### Tuning the density of WMoS4 (R3m) by biaxial strain in the (0001) plane

For WMoS4 (R3m), the biaxial strain in the (0001) plane is sought at which the density equals 6.79 g/cm³ within a tolerance of 0.02 g/cm³. The density is calculated with PBE+D3(BJ) using VASP. Calculations are available only at -2.4, -1.2, 0, +1.2 and +2.4 %.

At 0 %, the starting point, the calculation gives 6.54 g/cm³. The value obtained so far is too low. Since stretching a crystal usually lowers its density, the next setting is -1.2 %, which gives 6.66 g/cm³. On a linear estimate from the last two points, the target would be met at about -2.5 %. A run at -2.4 %, the nearest setting available, gives 6.78 g/cm³. This satisfies the tolerance. The search therefore ends, having required three runs in total.